Which pressure puts the lattice parameter c of Al3In2As3P2 (R3m) at 49.119 Å, within 0.070 Å? Calculations with GFN1-xTB in tblite settle it. Runs are only available at 0, 2, 4 and 8 GPa.

At 0 GPa the result is 49.539 Å. Pressure usually shortens the lattice parameters. With the current value too high, that points to 4 GPa, and the run there gives 48.786 Å.

A straight line through the last two runs reaches the target at about 2.2 GPa. The nearest available setting is 2 GPa, which gives 49.135 Å. This is within the tolerance, and the search is done.